Using PET-OMat-S in UPET 0.3.1, we calculate the minimum optical phonon frequency of 13 crystals of space group Cm one after the other until one reaches 27 cm⁻¹ within 4 cm⁻¹.

Previous calculations provide the bulk modulus of all candidates, and the following table summarizes them.

```
candidate,bulk modulus (GPa)
AlGa2SbAs2,55.61
ZnCd2HgSe4,45.66
Al2Ga2PN3,130.86
Si7Ge4Sn,71.60
TaNb2Al7Ni2,134.28
Al5As2P3,75.85
Zr2Hf3C4N,232.55
B5P4N,172.45
Hf2NbVN4,233.42
Zn2Cd3HgS6,56.11
AlIn6Sb2As5,45.99
TaSi4Ge5,69.02
Ta3Si5Ge,168.16
```

The choice of candidates draws on earlier results for crystals of space group Cm: within this group, a higher minimum optical phonon frequency mostly accompanies a higher bulk modulus.

For Ta3Si5Ge, our first candidate, the calculation yields 107 cm⁻¹. This result is too high, so we turn to a crystal with a lower bulk modulus: AlIn6Sb2As5, whose bulk modulus is 45.99 GPa. It gives 36 cm⁻¹. Since the result exceeds the target, the next candidate has a lower bulk modulus. We take ZnCd2HgSe4 (45.66 GPa) and find 26 cm⁻¹. The result meets the target of 27 cm⁻¹, so this crystal is the one sought.